Using PET-OMAD-S in UPET 0.3.1, we calculate the elastic constant C12 of 9 crystals of space group I-4m2 one at a time until one comes to 39 GPa, within 3 GPa. For each candidate, the mean nearest-neighbour distance is available from previous calculations and is listed below.

\begin{tabular}{lr}
\hline
candidate & mean nearest-neighbour distance (Å) \\
\hline
Si5Sn & 2.4027 \\
KLiCdTe2 & 3.0191 \\
W2Si3C5 & 1.9206 \\
Ge3Sn5C2 & 2.4307 \\
Al2GaSbAs2 & 2.5051 \\
Zn2CdO3 & 2.0105 \\
KLiZnTe2 & 2.9017 \\
KLiHgTe2 & 3.0283 \\
Hg3Te2S & 2.6993 \\
\hline
\end{tabular}

Among crystals of space group I-4m2, a larger mean nearest-neighbour distance has mostly gone together with a lower elastic constant C12 in earlier results. This helps us decide which candidate to try.

Our first choice is KLiCdTe2. Its elastic constant C12 is 6 GPa. The result is below the target, so we pick a crystal with a smaller mean nearest-neighbour distance. Hg3Te2S, at 2.6993 Å, gives 25 GPa. A linear estimate from the last two results places the target near a mean nearest-neighbour distance of 2.4637 Å. The closest remaining candidate is Ge3Sn5C2, at 2.4307 Å, which gives 41 GPa. This is the crystal we were looking for, and the search ends here.